This page records a search among 9 crystals that contain indium for an effective hole mass of 0.28 mₑ, within 0.02 mₑ. Each candidate is calculated in turn with r2SCAN+rVV10 in the unnamed plane-wave code.

From earlier calculations, the following values of band gap are available for the candidates:

```
candidate	band gap (eV)
AlGa4In3P8 (Pm)	1.59
InF (rock salt)	0.97
Y7ScIn4N12 (I4/mmm)	0.56
In6TeSe3S2 (Cm)	0.97
Y3GaInN5 (R3m)	1.65
YAlInN3 (P3m1)	1.97
In8Te2Se3S3 (P3m1)	0.72
Sc3AlInN5 (R3m)	1.27
In5As3P2 (R3m)	0.42
```

Earlier results for crystals that contain indium show that those with a larger band gap mostly have a larger effective hole mass. This was used to guide the choice of candidates. Sc3AlInN5 is calculated first, and its effective hole mass comes out as 0.63 mₑ. The value lies above the target, and a candidate with a smaller band gap is taken: In5As3P2 (0.42 eV), which gives 0.08 mₑ. Fitting a straight line to the last two results gives a band gap of about 0.73 eV. So In8Te2Se3S3 is next, at 0.72 eV. Its result is 0.28 mₑ. Since the result lies within the tolerance of the target, the search among the crystals is ended here, after three runs.